For MnGa (P4/mmm), we search for the thickness of a film with (101) faces that brings the density of states near the Fermi level to 0.58 states/eV per atom, allowing a deviation of 0.01 states/eV per atom. All runs use PBE in GPAW. Only the following settings are available for runs: 6.5, 8.7, 10.9 and 13.1 Å.

The run at 8.7 Å comes first and gives 0.67 states/eV per atom. The value is above the target. With only one run we do not yet know the direction, so we try 10.9 Å and obtain 0.62 states/eV per atom. Still short of the target, we go on in the same direction to 13.1 Å, which yields 0.58 states/eV per atom. With 0.58 states/eV per atom at 13.1 Å, the target is met. In total we needed three runs.